Using PBE in VASP, we calculate the volume per atom of 9 crystals that contain holmium one by one until a value of 27.66 Å³, within 0.70 Å³, is found. The known values of the mean atomic mass for all candidates are collected in the table below.

\begin{tabular}{lrr}
\hline
candidate & structure & mean atomic mass (u) \\
\hline
HoHgF4 & F-43m & 74 \\
Ho2O & P6\_3/mmc & 115 \\
HoGe4Bi & F-43m & 111 \\
HoO & WC type & 90 \\
Ho3N & ReO3 type & 127 \\
Ho2O & P4\_2/nmc & 115 \\
HoNbSe3 & P4/mmm & 99 \\
RbHoBr4 & P6/mmm & 95 \\
HoO3 & P-3m1 & 53 \\
\hline
\end{tabular}

The search is guided by a trend seen in earlier results for crystals that contain holmium, namely that those with a higher mean atomic mass mostly also have a larger volume per atom.

The first candidate is Ho2O (P4_2/nmc). Its volume per atom is 24.18 Å³. We are below the target, so a crystal with a higher mean atomic mass comes next. For Ho3N, with 127 u, the value is 27.41 Å³. The result agrees with the target within the tolerance, so the search ends with this crystal.